Search for a target density among crystals that contain boron

Among 10 crystals that contain boron, one is sought whose density equals 11.74 g/cm³ within 0.30 g/cm³. Each candidate is calculated in turn with PBE in VASP. The table lists each candidate together with its mean atomic mass, which is already known.

```
candidate,structure,mean atomic mass (u)
Al2B2AsN3,Amm2,24
Y2InBN4,Cm,45
TlAgB4C4,P2/m,40
MnCoB8,P2/m,20
Li2BC2,I4/mmm,10
RbB2C6,Amm2,20
Ta2VB6,R-3m,53
ZrHgB2O6,R-3,41
Al4B4As3N5,P3m1,28
TaWB4,P-6m2,68
```

The choice is guided by earlier results for crystals that contain boron, in which a higher mean atomic mass was mostly accompanied by a higher density.

Starting with Al2B2AsN3, the search obtains a density of 3.16 g/cm³. The value falls short of the target. The next choice is TaWB4, which has a higher mean atomic mass of 68 u, and the calculation gives 11.84 g/cm³. Since this result is within the tolerance of the target value, the search among the candidates is complete.